### Locating a prescribed heat capacity at 300 K among crystals of space group R-3

This section reports on a search among 14 crystals of space group R-3 for one with a heat capacity at 300 K of 20.95 J/(K·mol of atoms), with a tolerance of 0.30 J/(K·mol of atoms). Each candidate is calculated in turn with PBEsol in VASP 6.6.1.

Earlier calculations give the following values of the volume per atom for the candidates.

\begin{tabular}{lr}
\hline
candidate & volume per atom (Å³) \\
\hline
CdSnO3 & 13.06 \\
MgSnB2O6 & 9.62 \\
ZnCdC2O6 & 10.36 \\
MgPdF6 & 12.08 \\
MgSiS3 & 17.59 \\
CaSnB2O6 & 11.03 \\
MgSiO3 & 8.84 \\
NaNbO3 & 12.80 \\
SrSnB2O6 & 11.92 \\
GaInF6 & 13.18 \\
MgSiSe3 & 21.00 \\
CdPdF6 & 13.56 \\
CaTiO3 & 11.98 \\
MgTiSe3 & 21.66 \\
\hline
\end{tabular}

Within crystals of space group R-3, earlier results suggest that the heat capacity at 300 K is mostly higher where the volume per atom is larger. The candidates are chosen with this in mind. The search started from MgSiSe3, for which the calculated heat capacity at 300 K is 23.33 J/(K·mol of atoms). As the value is too high, the search moved to a smaller volume per atom, taking MgSiS3 (17.59 Å³). The outcome was 21.70 J/(K·mol of atoms). Since the value exceeds the target, the next candidate was chosen with a smaller volume per atom. This is CdPdF6, at 13.56 Å³, and the result was 20.92 J/(K·mol of atoms). This crystal is therefore the one sought, and the search is concluded after three runs.